Crystals that contain germanium: screening by band gap

Among 11 crystals that contain germanium, one with a band gap of 4.77 eV within 0.20 eV is sought. HSE06+D3 calculations in VASP treat one candidate at a time.

For every candidate the mean atomic mass is available beforehand:

| candidate | structure | mean atomic mass (u) |
|---|---|---|
| GeSeS | Pc | 61.22 |
| GeBr3 | R-3 | 78.09 |
| InGeTe3 | R-3 | 114.05 |
| Cu2GeCl6 | R-3 | 45.82 |
| GeH9C3Cl | P2_1/m | 10.94 |
| GeH3F | P2_1/c | 18.93 |
| GeSbTe3 | R-3 | 115.44 |
| GeF4 | C2/c | 29.72 |
| GeSe2 | P2_1/c | 76.86 |
| GeS2 | P2_1/c | 45.58 |
| GeCl3 | R-3 | 44.75 |

Earlier results for crystals that contain germanium show that those with a higher mean atomic mass mostly have a smaller band gap. This trend guides the choice of candidates, and it applies only to crystals that contain germanium.

First candidate: GeSe2, giving 2.47 eV. Too low: the search moves to a lower mean atomic mass, choosing GeCl3 (44.75 u). The result is 4.88 eV. This crystal is the one sought, and the search ends after two runs.